At which pressure does the volume per atom of W (bcc) come to 15.12 Å³, within 0.03 Å³? Calculations with EAM in LAMMPS 22 Jul 2025 are used to answer this. No runs can be made at settings other than 0, 4, 8 and 12 GPa.

Starting at 0 GPa, the result is 15.48 Å³.

The next run uses 8 GPa and gives 15.10 Å³. It was chosen because the value so far is too high and pressure lowers the volume per atom. The value falls inside the tolerance, which ends the search.